The aim is to find the strain along [111] under uniaxial stress at which the density of ZrN (rock salt) reaches 7.118 g/cm³, to within 0.004 g/cm³. The density is calculated with PET-OMat-S in UPET 0.3.1. Calculations are available only at the following settings: 0, +1, +2 and +3 %.

The first setting tried is 0 %, and the value there is 7.201 g/cm³. As the result to date is too high, and because stretching a crystal usually lowers its density, the search moves to +2 %. This gives 7.147 g/cm³. A linear estimate based on the last two runs gives about +3.1 %. Taking the nearest available setting, +3 %, the result is 7.120 g/cm³. This value is acceptable, being within the tolerance, and the search concludes with three runs in all.

All of the runs mentioned so far are collected below, in the sequence in which they were made.

| strain (%) | density (g/cm³) |
|---|---|
| 0 | 7.201 |
| 2 | 7.147 |
| 3 | 7.120 |